# Which biaxial strain in the (10-10) plane gives Al3Cu2 (P-3m1) the density we want?

We want to know at which biaxial strain in the (10-10) plane the density of Al3Cu2 (P-3m1) comes to 4.67 g/cm³, allowing 0.01 g/cm³ either way. PBEsol calculations in VASP will tell us. The settings you can choose from are -1.6, -0.8, 0, +0.8 and +1.6 %, and nothing in between can be run.

Our first run is at 0 %. The result is 4.76 g/cm³.

At this point the result is too high, and stretching a crystal usually lowers its density. The search therefore continues with +0.8 %, which yields 4.71 g/cm³.

A linear estimate based on the last two runs points to about +1.44 %. We take the nearest available setting, +1.6 %, which gives 4.67 g/cm³.

This lies within the tolerance of the target, so no further runs are needed.